### Finding the pressure that gives Li2AuSn (F-43m) a chosen volume per atom

At which pressure does the volume per atom of Li2AuSn (F-43m) reach 15.792 Å³, within 0.100 Å³? This section answers the question with PBEsol calculations in VASP. Calculations are available at 0, 4, 8 and 16 GPa and at no other settings.

The first run, at 0 GPa, gives 16.667 Å³. To correct a value that is too high, we use the fact that pressure lowers the volume per atom. This leads to 4 GPa, and the run gives 15.804 Å³. With this result close enough to 15.792 Å³, the search ends after two runs.